At what pressure does the band gap of KZnF3 (cubic perovskite) reach 3.77 eV, to within 0.01 eV? We answer this with calculations using PBE in the unnamed plane-wave code. Calculations can only be run at the following settings: -2, -1, 0, 0.3, 0.7, 1.5, 3, 5, 7.5 and 10 GPa.

The first calculation is made at 0 GPa and gives 3.71 eV. The value is too low. A second run, at 0.3 GPa, is needed to see which direction helps, and it gives 3.72 eV. A straight line through the last two runs reaches the target at about 1.80 GPa. The nearest available setting is 1.5 GPa, which gives 3.77 eV. This is within the tolerance, so the search stops here.

Below is a summary of all the runs, kept in the order in which they were made.

```
pressure (GPa)  band gap (eV)
0                        3.71
0.3                      3.72
1.5                      3.77
```